My question here is which of 10 crystals of space group C2 that contain nitrogen reaches a Young's modulus of 321.53 GPa, with a tolerance of 10.00 GPa. I answered it by calculating candidates one after another with SevenNet-l3i5 in SevenNet 0.13.0. I begin with the mean nearest-neighbour distance of the candidates, known from earlier calculations and given in the table below.

| candidate | mean nearest-neighbour distance (Å) |
|---|---|
| YSc4AlN6 | 2.1985 |
| AlInN2O8 | 1.4709 |
| Si3Ge2SnN8 | 1.7831 |
| AlFeN2O8 | 1.4523 |
| Mg2SiSnN4 | 1.9093 |
| ScAlN2O8 | 1.4662 |
| YSc4GaN6 | 2.2203 |
| Zr2HfTiN4 | 2.2359 |
| TaNbCN | 2.2456 |
| YSc4InN6 | 2.2656 |

To choose among the candidates, I rely on a trend seen in earlier results for crystals of space group C2 that contain nitrogen: where the mean nearest-neighbour distance is larger, the Young's modulus is mostly higher as well. The first candidate is TaNbCN, with a Young's modulus of 364.97 GPa. The result is above the target. Moving to a smaller mean nearest-neighbour distance, I took YSc4AlN6, at 2.1985 Å, which gives 309.15 GPa. This is too low, so I turned to a crystal with a larger mean nearest-neighbour distance: Zr2HfTiN4, whose mean nearest-neighbour distance is 2.2359 Å. It gives 325.67 GPa. The search is over: this is the crystal that meets the target of 321.53 GPa.